# Finding a crystal of chosen mean nearest-neighbour distance among crystals that contain aluminium

Among 10 crystals that contain aluminium, the task is to find a crystal whose mean nearest-neighbour distance is 2.1640 Å to within 0.0300 Å. The mean nearest-neighbour distance is calculated with LAK, in VASP, candidate by candidate.

Each candidate's mean atomic mass is known in advance:

```
candidate    structure  mean atomic mass (u)
TiAl2Ag         P4/mmm                    52
InAlN2            R-3m                    42
Nb3Al2Mo3C4      P-3m1                    56
AlP          NiAs type                    29
LuYAl2O6        P4/mmm                    41
Al8Pt5Ru3        Pm-3m                    93
AlGa3Bi2P2        Amm2                    90
Al3SbPN           P3m1                    41
Al3BN4           P-43m                    18
AlInSbP           Pmm2                    74
```

For crystals that contain aluminium, earlier data link a higher mean atomic mass to a larger mean nearest-neighbour distance in most cases, and this steers the selection.

Candidate one is AlInSbP: 2.5604 Å. That is too high. The next candidate has a lower mean atomic mass: InAlN2 (42 u), which gives 2.1657 Å. The result is close enough to the target, and the search among crystals stops here.